## Mean nearest-neighbour distance of MgZnO2 (R-3m) and the biaxial strain in the (0001) plane required for a given value

Which biaxial strain in the (0001) plane gives MgZnO2 (R-3m) a mean nearest-neighbour distance of 2.130 Å, to a tolerance of 0.002 Å? Runs with PET-OMat-S in UPET 0.3.1 settle the question. The settings open to calculation are restricted to -1.5, -0.75, 0, +0.75 and +1.5 %.

At 0 %, the starting point, the result is 2.138 Å.

Given that stretching a crystal usually moves its atoms apart, a value that is too high points towards -1.5 %. The run at that setting gives 2.122 Å.

Linear estimation from the last two runs suggests -0.75 %. Taking the nearest available setting, -0.75 %, one obtains 2.130 Å.

This falls within the tolerance of the target, so the search ends.

Table of runs, in order of execution:

```
strain (%)  mean nearest-neighbour distance (Å)
0                                         2.138
-1.5                                      2.122
-0.75                                     2.130
```